**Which of the crystals that contain rhodium has the density we want**

You wanted to know which of the 11 crystals that contain rhodium has a density of 9.9 g/cm³, within 0.2 g/cm³. Since the density has to be calculated for one candidate at a time, I ran them one after another with PBE in SIESTA. The mean atomic mass was known beforehand for all candidates, and I have listed it in the table below.

| candidate | structure | mean atomic mass (u) |
|---|---|---|
| NiRhAs | P4/nmm | 78.84 |
| Ti2Zn5Rh | I4/mmm | 65.69 |
| LaRh2 | cubic Laves | 114.91 |
| CoNi2Cu2Rh | Pmm2 | 67.72 |
| CdRh2Ge3 | Fmm2 | 89.35 |
| BaRh2 | cubic Laves | 114.38 |
| Cs4AgRhC4 | P-3m1 | 79.05 |
| PtRhMo2 | P3m1 | 122.47 |
| RhRu | P2/m | 101.99 |
| CdRh2Ge2Pb | Cm | 111.78 |
| Al2RhMo | P4/mmm | 63.21 |

For crystals that contain rhodium, earlier results show the mean atomic mass and density mostly rise together: where the mean atomic mass is higher, the density is mostly higher as well. That guided the choice.

1. For BaRh2, the first one I calculated, the result was 9.1 g/cm³.
2. That is too low, so next I took a crystal with a higher mean atomic mass: PtRhMo2, whose mean atomic mass is 122.47 u. It gave 13.2 g/cm³.
3. The last two results, joined by a straight line, point to a mean atomic mass of about 115.96 u. Among the remaining crystals LaRh2 is closest, with 114.91 u, and it gave 10.0 g/cm³.

That makes this crystal the one being looked for, and the search stops here.